## Searching films with (010) faces for a chosen ionisation energy

Here is our question. Which of 9 films with (010) faces has an ionisation energy of 4.925 eV, within 0.060 eV? We calculate the ionisation energy for one candidate at a time, using PBE in VASP. Before we start, let us look at what is known. Earlier calculations provide the band gap of each candidate. The table lists them.

<table>
<tr><th>candidate</th><th>crystal structure</th><th>film</th><th>band gap (eV)</th></tr>
<tr><td>Al2InSb2As(010)</td><td>Cm</td><td>4.4 Å</td><td>1.41</td></tr>
<tr><td>TaNbO5(010)</td><td>P2_1/m</td><td>7.7 Å</td><td>2.49</td></tr>
<tr><td>LiInSe2(010)</td><td>Pna2_1</td><td>8.6 Å</td><td>1.86</td></tr>
<tr><td>GaInS3(010)</td><td>Cm</td><td>7.7 Å</td><td>1.93</td></tr>
<tr><td>LiPbIO(010)</td><td>C2/m</td><td>4.1 Å</td><td>3.10</td></tr>
<tr><td>Mg3SnPb2Se6(010)</td><td>C2/m</td><td>18.5 Å</td><td>0.41</td></tr>
<tr><td>GaInAs2(010)</td><td>Cm</td><td>6.3 Å</td><td>0.45</td></tr>
<tr><td>Ga3SbAsP(010)</td><td>Cm</td><td>8.2 Å</td><td>1.01</td></tr>
<tr><td>Al2GaIn2P5(010)</td><td>Cm</td><td>4.0 Å</td><td>2.02</td></tr>
</table>

Earlier work on films with (010) faces gives us a hint. If the band gap is larger, the ionisation energy is mostly higher as well. We follow this hint when choosing.

First we calculate LiPbIO(010). The result is 5.274 eV. The value lies above the target. The next candidate should have a smaller band gap. TaNbO5(010) has 2.49 eV, and it gives 6.509 eV. The result for TaNbO5(010) moved away from the target. This goes against the rule of thumb. So the band gap is not all that counts. We continue the search. Since the value is too high, we move to a crystal with a smaller band gap, namely Mg3SnPb2Se6(010) at 0.41 eV. Its result is 4.076 eV. By a straight line through the last two points, the target lies near 1.14 eV in band gap. Ga3SbAsP(010) (1.01 eV) is nearest and gives 4.916 eV. This crystal is the one we wanted. The search ends after four runs.